The question is at which strain along [0001] under uniaxial stress the minimum direct gap of LiAlO2 (R-3m) reaches 9.07 eV, within 0.01 eV. We answer it with G0W0@PBE calculations in VASP 6.6.1. The atoms sit where a prior PBE relaxation put them. The settings we can actually compute are -1.5, -1, -0.5 and 0 %, and no others.

The first calculation is at 0 %, and it gives 9.02 eV. The first run used a setting at the end of the range. Its result was too low. Only settings on one side remain. The next run uses -1 %. It gives 9.11 eV. The linear estimate from the last two runs is about -0.56 %. The nearest setting we can use is -0.5 %: 9.07 eV. That lands within the tolerance around the target 9.07 eV, and we stop.